Finding a suitable formation energy among crystals that contain selenium

The task was to find which of 11 crystals that contain selenium had a formation energy of −0.476 eV/atom, within 0.020 eV/atom. The formation energy was calculated with PBE in ABINIT for one candidate at a time.

For all candidates, the mean atomic mass was already available, as shown in the table.

```
candidate,mean atomic mass (u)
Mg2ZnCd3Se2S4 (P3m1),61
Mg4CdSe5 (R3m),60
Mg2Zn2TeSe3 (Cm),68
CdHgTeSe (R3m),130
ZnCd3Hg2Se5S (P3m1),103
SnPbSeS (P4/mmm),109
Na2Li2Se3O (P3m1),39
Cd5TeSe2S2 (I-4m2),91
MgGeSeS (R3m),52
CdHgTeSe (Pmm2),130
MgZnSeS (R3m),50
```

Earlier results for crystals that contain selenium showed that those with a higher mean atomic mass mostly had a higher formation energy, and this was used to guide the choice of candidates. For the first candidate, CdHgTeSe (Pmm2), the formation energy was −0.350 eV/atom. The value was too high. The next candidate therefore had a lower mean atomic mass: SnPbSeS, with 109 u, which gave −0.487 eV/atom. Since this was close enough to −0.476 eV/atom, this crystal was the one looked for and the search ended after two runs.